### Identification of a crystal with a given lattice parameter a among crystals with the Heusler structure

The question is which of 10 crystals with the Heusler structure has a lattice parameter a of 5.62 Å, within 0.04 Å. The lattice parameter a is calculated for one candidate at a time with PBE in VASP.

The mean atomic mass of each candidate is already known and is listed in the following table.

```
candidate  mean atomic mass (u)
MnAlAu2                     119
LiGaAg2                      73
FeCo2Si                      50
Li2LaCd                      66
Li2AgBi                      83
Al2CuRh                      55
LiGa2Pd                      63
Ni2RuGe                      73
ScCdAg2                      93
TiCo2Bi                      94
```

In earlier results for crystals with the Heusler structure, the mean atomic mass and the lattice parameter a mostly rise together, a higher mean atomic mass corresponding to a larger lattice parameter a. This trend directs the search. The search begins with Li2AgBi. Its lattice parameter a is 6.72 Å. Too high a result calls for a lower mean atomic mass. The candidate FeCo2Si, at 50 u, gives 5.62 Å. The crystal thus meets the target of 5.62 Å, and no further candidate is examined.